Among 12 crystals that contain silicon, one is sought whose transverse speed of sound lies within 0.080 km/s of 2.934 km/s. Candidates are calculated one after the other, using PET-MAD-S 1.6 in UPET. Earlier calculations provide these values of the volume per atom:

| candidate | structure | volume per atom (Å³) |
|---|---|---|
| Nb6AlSiC4 | P-6m2 | 13.30 |
| Si3N4 | I-43d | 9.56 |
| Ru2SiGe | Heusler | 12.99 |
| Si4Ge3Sn2Pb | Pm | 25.81 |
| Nb6Si2CN3 | Amm2 | 13.01 |
| SiGe6Sn4C | Cm | 23.97 |
| V5Si | Cmmm | 13.16 |
| Si4Ge4Sn3Pb | P1 | 25.84 |
| HfSi3Ge2N8 | Cc | 12.02 |
| Si5GePbC5 | Cm | 13.05 |
| MgSiAs2 | Pna2_1 | 23.58 |
| WSiGe | Cmme | 14.20 |

Within crystals that contain silicon, the transverse speed of sound is mostly lower where the volume per atom is larger. Earlier results show this trend. It guides which candidate comes next.

1. First candidate: Si4Ge4Sn3Pb, with a transverse speed of sound of 2.443 km/s.
2. The result is below the target. The next candidate should have a smaller volume per atom. MgSiAs2, at 23.58 Å³, gives 2.949 km/s.

The crystal meets the target. No further candidates are needed.